Tuning the density of ZrO2 (P4_2/mnm) by biaxial strain in the (100) plane

For ZrO2 (P4_2/mnm), we search for the biaxial strain in the (100) plane that gives a density of 5.341 g/cm³ within 0.009 g/cm³. The runs use r2SCAN in VASP. Calculations are available only at -2.4, -1.2, 0, +1.2 and +2.4 %.

A first run at 0 % yields 5.293 g/cm³. The current result is too low. It is known that stretching a crystal usually lowers its density. The search therefore moves to -2.4 %, which gives 5.391 g/cm³. A linear estimate from the last two runs gives about -1.2 %. We run at -1.2 %, the closest setting, and obtain 5.340 g/cm³. The target is reached within the tolerance. In total, three runs were made.

The following table gives every run in sequence.

| strain (%) | density (g/cm³) |
|---|---|
| 0 | 5.293 |
| -2.4 | 5.391 |
| -1.2 | 5.340 |